Finding a target formation energy among crystals that contain indium

We look among 12 crystals that contain indium for one with a formation energy of −0.7165 eV/atom, within 0.0500 eV/atom. The formation energy is calculated with r2SCAN+rVV10+SOC in the unnamed plane-wave code, one candidate after another. The known values of the mean atomic mass for all candidates are collected in the table below.

\begin{tabular}{lr}
\hline
candidate & mean atomic mass (u) \\
\hline
InI (Cmcm) & 120.86 \\
YSc2In2N5 (Imm2) & 47.85 \\
InAu3 (Pmm2) & 176.43 \\
Ga3InTe4 (P3m1) & 104.30 \\
InSbTe2Se (R3m) & 114.15 \\
InGe2SbS5 (P3m1) & 60.24 \\
La2GaIn (P4/mmm) & 115.59 \\
Ga3InS4 (P3m1) & 56.53 \\
ScInS2 (P6\_3/mmc) & 55.97 \\
InAg2Ge (P4/mmm) & 100.80 \\
InGe2BiS5 (P3m1) & 69.93 \\
InAg2Sn (P4/mmm) & 112.32 \\
\hline
\end{tabular}

Earlier results for crystals that contain indium show that those with a higher mean atomic mass mostly have a higher formation energy. We use this to guide the choice among the candidates. We begin with InAu3, whose formation energy comes out at −0.1126 eV/atom. Since the value is too high, we choose InI, which has a lower mean atomic mass of 120.86 u. The calculation yields −0.7124 eV/atom. With this value inside the tolerance, the search is complete after two runs, and this crystal is the one sought.